## Searching crystals that contain lanthanum for a wanted formation energy

Among 8 crystals that contain lanthanum, we are looking for one whose formation energy is -0.5928 eV/atom, to within 0.1000 eV/atom. Each candidate is calculated in turn with r2SCAN in the unnamed plane-wave code.

Earlier calculations provide the volume per atom of every candidate, as listed here.

```
candidate            volume per atom (Å³)
LaSc2GaO6 (R3)                      12.01
La4Mg3InAg8 (Pm-3m)                 23.61
NaLaZr2O6 (Amm2)                    14.06
LaScAl2O6 (R32)                     10.27
LaGa2BiO6 (P-3m1)                   13.82
LaMgBN (P4/nmm)                     15.85
LaAl2 (cubic Laves)                 22.41
La2AlInO6 (R-3)                     12.45
```

Earlier results show that, for crystals that contain lanthanum, the formation energy is mostly higher where the volume per atom is larger. This is the rule we use to pick candidates.

First up is NaLaZr2O6. Its formation energy is -3.4313 eV/atom. The result is below the target. We therefore move to a larger volume per atom and try La4Mg3InAg8 (23.61 Å³), which gives -0.2905 eV/atom. Joining the last two results with a straight line points to a volume per atom of about 22.69 Å³. Among the remaining crystals, LaAl2 is closest with 22.41 Å³. It yields -0.5470 eV/atom. This is the crystal that meets the target, found after three runs.